For HfN (rock salt), the pressure is sought at which the lattice parameter a equals 4.5187 Å to within 0.0010 Å. The runs use PBE in VASP. Calculations can be done at 0, 1.5, 3 and 4.5 GPa and at no other setting.

At 0 GPa, the first run gives 4.5344 Å. It is known that pressure usually shortens the lattice parameters. With the current value too high, the search continues at 3 GPa, which yields 4.5181 Å. The result lies close enough to 4.5187 Å, so the search stops after two runs.